This memo describes a search for the strain along [010] under uniaxial stress at which In4Bi3Sb (Amm2) has a transverse strain of 0.346 %, with a tolerance of 0.070 %. The calculations use PBEsol in VASP. Calculations are available only at the following settings: -1.6, -0.8, +0.8 and +1.6 %.

The starting point is +0.8 %. The result there is -0.355 %. The value so far is too low. Since a crystal that is stretched in one direction usually shrinks across it, the next run uses -1.6 %, which gives 0.715 %. The linear estimate based on the last two runs is approximately -0.77 %. The closest setting that can be used is -0.8 %, and it yields 0.352 %. This meets the tolerance, and the search is complete after three runs.